# A crystal with the target formation energy among crystals of space group P4_12_12

The question is which of 13 crystals of space group P4_12_12 reaches a formation energy of −2.153 eV/atom within 0.100 eV/atom. Each candidate gets its own PBEsol calculation in VASP 6.6.1.

The volume per atom of each candidate is known from earlier calculations:

```
candidate  volume per atom (Å³)
LiScO2                     12.8
SiO2                       14.9
CO2                         7.6
LiAlO2                     10.5
NaFeSe2                    23.9
GeS2                       23.0
LiInO2                     13.5
PbF2                       17.7
TeO2                       14.4
NaFeS2                     21.0
NaAlO2                     12.6
SnF2                       17.4
ZnP2                       19.3
```

The choice is guided by earlier results for crystals of space group P4_12_12, where a larger volume per atom has mostly come with a higher formation energy.

1. The first candidate is SiO2, and its formation energy comes out as −2.884 eV/atom.
2. The result is too low. Next is PbF2, whose volume per atom is larger at 17.7 Å³, and it gives −2.305 eV/atom.
3. Going by a straight line through the last two results, the target lies near a volume per atom of 18.4 Å³. The closest remaining candidate is ZnP2, at 19.3 Å³, which gives −0.241 eV/atom.

The search did not reach −2.153 eV/atom. Based on what I have computed and on the rule behind the search, the volume per atom should be somewhere between 17.7 Å³ and 19.3 Å³. None of the untested candidates lies in that range. My closest result is −2.305 eV/atom, which I obtained for PbF2.